For ZrSi4GeN8 (Pm), we search for the strain along [001] under uniaxial stress that yields a volume per atom of 12.125 Å³, allowing a deviation of 0.007 Å³. Each trial is a calculation with PBE in the unnamed code. Runs can be made at 0, +1, +2 and +3 %, but not at values in between or beyond these.

The search opens with a run at 0 %, and the result is 12.031 Å³. The result up to this point is too low. It is known that stretching a crystal usually gives it more volume, so the setting has to be shifted accordingly, and with +1 % the calculation gives 12.078 Å³. A straight line through the last two runs reaches the target at about +2.0 %. The nearest available setting is +2 %, and there the result is 12.124 Å³. With this result inside the tolerance, the search stops, having taken three runs in total.